### Selecting among films that contain niobium by surface energy

Out of 12 films that contain niobium, one with a surface energy of 2.834 J/m² is wanted, within 0.090 J/m². The surface energy of each candidate is calculated separately, with PBE in VASP 6.6.1. Earlier calculations give the mean nearest-neighbour distance of each candidate, as listed below.

```
candidate	crystal structure	film	mean nearest-neighbour distance (Å)
NbPt2(010)	Immm	6.0 Å	2.77
Li2NbBiO6(11-20)	R-3	7.9 Å	1.95
MgNb2O6(100)	P-42_1m	4.8 Å	1.86
Nb2SiN3(10-10)	P-3m1	7.4 Å	1.92
NbC(001)	rock salt	6.7 Å	2.17
Nb2MnSi6(001)	C222	6.5 Å	2.49
YNbO4(001)	P2/c	5.3 Å	1.93
TiNbC2(10-10)	R-3m	4.5 Å	2.03
Zr2NbN3(010)	Immm	9.1 Å	2.20
Nb2CN(11-20)	P3m1	8.3 Å	2.02
NbMo(100)	Cmmm	9.7 Å	2.71
TaNbC2(11-20)	P-6m2	7.4 Å	2.09
```

The selection is guided by a trend seen in earlier results for films that contain niobium: a larger mean nearest-neighbour distance mostly comes with a higher surface energy.

First, Li2NbBiO6(11-20) is calculated, giving 0.908 J/m².

The result is below the target. We therefore move to a crystal with a larger mean nearest-neighbour distance, namely NbMo(100) (2.71 Å), which gives 3.072 J/m².

Since the value is too high, the next choice is Nb2MnSi6(001), with a smaller mean nearest-neighbour distance of 2.49 Å. The result is 1.950 J/m².

The search stops here. Based on the results collected and the rule used for the search, the crystal we are looking for should have a mean nearest-neighbour distance between 2.49 Å and 2.71 Å, but no candidate that has not yet been tried lies in that interval. The nearest value found was 3.072 J/m², for NbMo(100).